The question is which of 10 crystals that contain boron has a band gap of 1.756 eV, within 0.300 eV. The band gap is calculated with mBJ in VASP, one candidate at a time. All structures were first relaxed with PBEsol, and the properties were then calculated on those geometries. For each candidate, the table gives the mean atomic mass, which is known in advance.

| candidate | structure | mean atomic mass (u) |
|---|---|---|
| BAs | zinc blende | 42.9 |
| GaBP2 | P-4m2 | 35.6 |
| TaBC2 | P6_3mc | 53.9 |
| RbBe2BO3F2 | R32 | 22.3 |
| K3Ta3B2O12 | P-62m | 43.7 |
| LiGeBO4 | I-4 | 22.1 |
| Al3BP4 | P-43m | 27.0 |
| CrAl2B2 | Imm2 | 25.5 |
| GaBN2 | P3m1 | 27.1 |
| AlBN2 | P-4m2 | 16.5 |

Earlier results for crystals that contain boron show that those with a higher mean atomic mass mostly have a smaller band gap, and this guides the choice of candidates.

1. Starting with LiGeBO4, the calculation gives 7.125 eV.
2. As the result is too high, the search moves to a higher mean atomic mass and takes BAs (42.9 u), which comes out at 1.755 eV.

With this the result falls inside the tolerance, which identifies the crystal that was looked for.